**Finding the biaxial strain in the (100) plane that gives CrWB2 (Amm2) a target density**

We look for the biaxial strain in the (100) plane that brings the density of CrWB2 (Amm2) to 11.4 g/cm³, allowing a deviation of 0.1 g/cm³. Each run uses PET-OMat-S in UPET. The available settings are -1.2, 0, +1.2 and +2.4 %, and no other values can be run.

At 0 %, the first calculation gives 11.2 g/cm³. The value so far is too low. Since stretching a crystal usually lowers its density, the next setting to try is -1.2 %, which gives 11.4 g/cm³. The search is therefore complete after two runs, with the result within the tolerance.